Screening of crystals that contain nitrogen for a chosen value of the minimum direct gap

This search targets a minimum direct gap of 2.29 eV (within 0.20 eV) among 14 crystals that contain nitrogen. I calculate candidates one by one with LDA (VWN) in FLEUR MaX-R8.1. Before these calculations, I relaxed the crystal structures with a different method, rev-vdW-DF2.

The mean atomic mass is already known for every candidate and is listed below.

| candidate | mean atomic mass (u) |
|---|---|
| BN (zinc blende) | 12 |
| AgBiNCl (R3m) | 92 |
| GaN (P6_3/mmc) | 42 |
| CaInH2N (P-6m2) | 34 |
| CuBiNCl (R3m) | 80 |
| GaB3P2N2 (P-6m2) | 24 |
| BN (rock salt) | 12 |
| AlBN2 (P-6m2) | 16 |
| AlB3P2N2 (P-6m2) | 19 |
| AlN (P6_3/mmc) | 20 |
| BN (Fmm2) | 12 |
| BN (R3m) | 12 |
| LaAgNCl (R3m) | 74 |
| BN (P6_3/mmc) | 12 |

In earlier results for crystals that contain nitrogen, candidates with a higher mean atomic mass mostly showed a smaller minimum direct gap. I choose the next candidate accordingly.

I begin with AlB3P2N2 and find a minimum direct gap of 0.59 eV. The value lies below the target, so I select BN (zinc blende), with a lower mean atomic mass of 12 u. I find 8.68 eV. With the result above the target, I move to AlBN2, whose mean atomic mass of 16 u is higher. The calculation gives 2.31 eV. I therefore take this crystal as the one I was looking for, since its result meets the target within the tolerance. In total I made three runs.